Here the goal is a maximum zone-centre phonon frequency without LO shift of 71.3 cm⁻¹ for PbS (rock salt), within 0.7 cm⁻¹, and the setting to vary is shear strain between [110] and [001]. All runs use r2SCAN+rVV10 in the unnamed plane-wave code. As for the grid, it covers 0, +1.5, +3 and +4.5 % and nothing in between, since no other settings could be run.

Starting at 0 %, the result is 61.2 cm⁻¹.

With the first run at the end of the range already too low, the search could only move one way. Running +3 % gave 70.9 cm⁻¹. That is within tolerance of the target, so the search stops here.